We search 11 crystals of three elements for one with a transverse speed of sound of 1.93 km/s to within 0.10 km/s, running LDA calculations in SIESTA one candidate at a time.

Here is the volume per atom of each candidate, as found in earlier calculations.

```
candidate                  volume per atom (Å³)
Al4As3P (P-43m)                            21.9
ScAlN2 (P4/mmm)                             9.7
NiPtTe2 (R3m)                              20.6
SrMg2Bi2 (P-3m1)                           30.4
MgBe3O4 (Pm)                                7.9
TaNbC2 (P4/mmm)                            10.8
Ga4SbP3 (Amm2)                             21.8
ZnCd2F6 (P-3m1)                            11.6
MgAgF3 (cubic perovskite)                  11.3
Ni2RuGe6 (P-3m1)                           15.5
TaNbP2 (Imm2)                              15.3
```

Earlier results for crystals of three elements show that those with a larger volume per atom mostly have a lower transverse speed of sound. We use this to guide the choice. Our first calculation is for NiPtTe2, and it gives a transverse speed of sound of 1.57 km/s. With the result below the target, the next choice is Ni2RuGe6, which has a smaller volume per atom of 15.5 Å³. Its result is 1.94 km/s. This is close enough, so the search ends with this crystal after two runs.